The task was to find the biaxial strain in the (0001) plane that brought the density of states near the Fermi level of TiMn2 (P6_3/mmc) to 1.371 states/eV per atom, within 0.005 states/eV per atom. Calculations were done with PBEsol in FLEUR. The structures had been relaxed beforehand with PBE. The search was limited to the settings for which runs were possible, namely -2, -1, 0, +1 and +2 %.

A first run at +1 % gave 1.349 states/eV per atom. The result fell short of the target. To find the direction, a second run followed at 0 %, which gave 1.323 states/eV per atom. From a straight line through the last two points, the target lay at about +1.8 %. The run at +2 %, the nearest setting, gave 1.374 states/eV per atom. This was within the tolerance, and the search ended after three runs.

For reference, the table gives every run in the order it was made.

```
strain (%)	DOS within 0.4 eV of the Fermi level (states/eV per atom)
1	1.349
0	1.323
2	1.374
```